## Density of SrSnO3 (R-3) tuned by strain along [0001] under uniaxial stress

Task: find the strain along [0001] under uniaxial stress at which the density of SrSnO3 (R-3) reached 5.599 g/cm³, within 0.007 g/cm³. Calculations were run with MACE-MPA-0 in MACE 0.3.16. Only the settings -3, -2, -1 and 0 % were available for runs.

Started at -3 %. Result: 5.646 g/cm³. Result too high. Because stretching a crystal usually lowers its density, the search moved to -2 %, which returned 5.612 g/cm³.

Right direction, too short a step. Continued to -1 %: 5.577 g/cm³. The search ended without a match. The target, 5.599 g/cm³, lay between the results for -2 % and -1 %, two neighbouring settings, yet both missed it by more than the tolerance. -2 % came closest at 5.612 g/cm³. Linear interpolation put the target at roughly -1.6 %.